The question here is which of 15 crystals of space group Pm-3m has a shear modulus of 117 GPa, within 6 GPa, with the shear modulus calculated for one candidate at a time at the PET-OMat-S level in UPET 0.3.1. The table below lists the mean nearest-neighbour distance of each candidate, taken from earlier calculations.

| candidate | mean nearest-neighbour distance (Å) |
|---|---|
| GaAl3As4 | 2.66 |
| Co4N | 2.01 |
| SrB6 | 1.90 |
| NbV3C4 | 2.13 |
| NaLi3Cl4 | 2.66 |
| La3AlGe | 3.10 |
| Fe3PdN | 2.10 |
| ZnRu3N | 2.17 |
| V3CdN | 2.18 |
| Ni3PdSi8 | 2.38 |
| Mg3ZnO4 | 2.14 |
| Mg3SbH3 | 2.63 |
| Zr3NbC4 | 2.33 |
| La3InB | 2.89 |
| Gd3AlGe | 2.93 |

The choice of candidates was guided by earlier results for crystals of space group Pm-3m, in which a larger mean nearest-neighbour distance is mostly accompanied by a lower shear modulus. The search starts with Co4N, for which the calculation gives 99 GPa. The value lies below the target, which points to a candidate whose mean nearest-neighbour distance is smaller. For SrB6, with 1.90 Å, the result is 115 GPa. As this result meets the target within the tolerance, this crystal is the one being looked for, and the search was complete after two runs.